### Search over biaxial strain in the (100) plane for a target volume per atom in Mg2CdO3 (C2/m)

At which biaxial strain in the (100) plane does Mg2CdO3 (C2/m) attain a volume per atom of 10.649 Å³, within 0.020 Å³? The question was addressed by a series of PET-OMAD-S calculations in UPET 0.3.1. Only the settings -1.5, -0.75, 0, +0.75 and +1.5 % can be used for the runs.

The first setting tested was +1.5 %, giving 10.849 Å³. Because stretching a crystal usually gives it more volume, a result that is too high indicates on which side the next setting lies. 0 % was therefore run, giving 10.662 Å³. This is within the tolerance of the target, and the search was ended after two runs.